The question here is at which biaxial strain in the (0001) plane the volume per atom of MgSiO3 (R-3) reaches 9.482 Å³, to within 0.040 Å³. We answer it with PET-OMat-S calculations in UPET 0.3.1. Only a fixed set of settings is available for the runs, namely -3, -1.5, 0, +1.5 and +3 %.

The first run, at 0 %, gives 9.070 Å³. The result so far is too low. Since stretching a crystal usually gives it more volume, the next setting should lie on the side that corrects this, so we ran +1.5 %, which gave 9.289 Å³. A linear estimate from the last two runs puts the target at roughly +2.8 %. The nearest setting available is +3 %, and the run there yields 9.509 Å³. That is close enough to the target of 9.482 Å³, and no further runs were needed. In total the search took three runs.